At which biaxial strain in the (001) plane does the density of Ga2O3 (C2/m) reach 6.000 g/cm³, within 0.010 g/cm³? Calculations with r2SCAN in the unnamed code are used to find it. Calculations are limited to -3, -2, -1 and 0 %.

At 0 %, the result is 5.926 g/cm³. The current value is too low. Since stretching a crystal usually lowers its density, the next run uses −1 %, which gives 6.007 g/cm³. This matches the target within tolerance. Two runs in total.